## Hunting for a particular band gap among crystals that contain hafnium

Calculations with PBEsol in CP2K 2026.2, made one candidate at a time, are used to find which of 15 crystals that contain hafnium reaches a band gap of 3.01 eV, within 0.10 eV. The structures used here come from an earlier relaxation with r2SCAN, a different method from the one used for the values. For every candidate, the mean atomic mass is known in advance:

```
candidate	structure	mean atomic mass (u)
Hf4Al3	P6/mmm	113.6
Zr3HfO8	P1	48.3
Hf2SiSnO8	Cmm2	52.6
Hf3SnO8	Cmmm	65.2
ZrHfTi2O8	P2	41.1
Hf3Ti3C4	P3m1	72.7
Ba2HfTiO6	Fm-3m	59.7
Hf2SiSnO8	Cmmm	52.6
KHf2AsO6	Amm2	56.7
HfTiMo2Si4	C2/m	66.3
Hf2CO	R3m	96.2
KScHf2O6	P4/mmm	53.7
ZrHf2TiO8	C222	52.0
Ba3HfTi2O9	P-3m1	55.3
Hf3Ta3Al2C4	P3m1	98.4
```

The choice is guided by what earlier results show for crystals that contain hafnium: those with a higher mean atomic mass mostly have a smaller band gap.

For Zr3HfO8, the first crystal calculated, the band gap is 3.84 eV. To bring the value down, the next choice has a higher mean atomic mass: Ba2HfTiO6, at 59.7 u, giving 2.42 eV. A straight line through the last two results puts the target at a mean atomic mass of about 55.0 u. The nearest of the remaining candidates is Ba3HfTi2O9, at 55.3 u, and it gives 2.13 eV. The result for Ba3HfTi2O9 moved away from the target, against the rule of thumb, so the mean atomic mass is not all that counts. The search goes on. To bring the value up, the next choice has a lower mean atomic mass: ZrHf2TiO8, at 52.0 u, giving 2.92 eV. With 2.92 eV, ZrHf2TiO8 hits the target of 3.01 eV, after four runs in total.